Target: a maximum atomic spin moment of 1.539 μB ± 0.010 μB for Hf2TiCrN4 (P2/m). Parameter varied: biaxial strain in the (100) plane. Method: PBEsol, FLEUR. The crystal structures had been relaxed beforehand with PBE. No setting other than -1.5, 0, +1.5 and +3 % can be used in the runs.

First setting: +3 %. Result: 1.701 μB.
The first run used an end setting of the range and its result was too high, so only settings on one side remain. The next is +1.5 %, which gives 1.538 μB.
The result agrees with the target of 1.539 μB to within the tolerance, so the search is complete after two runs.
Exactly 1.539 μB would, by interpolation, correspond to about +1.51 %.